**Setting shear strain between [1-100] and [11-20] to reach a chosen minimum direct gap in BeCd3SeS3 (R3m)**

The minimum direct gap of BeCd3SeS3 (R3m) is to be brought to 2.32 eV, within 0.01 eV, by adjusting the shear strain between [1-100] and [11-20]. All runs use HSE06@PBE in GPAW 26.7.0. The geometries were not optimised in these runs but taken from relaxations performed with r2SCAN. The runs were restricted to 0, +1.5, +3 and +4.5 %, and no other settings can be evaluated.

Starting at 0 %, the value obtained is 2.41 eV. An extreme setting was used for the first run, and the resulting value exceeded the target. The remaining settings all lie on one side of it. Of these, +1.5 % came next and gave 2.38 eV. A linear estimate from the last two results places the target near +4.5 %. At +4.5 %, the closest setting available, the value is 2.31 eV. With this result inside the tolerance, the search stops.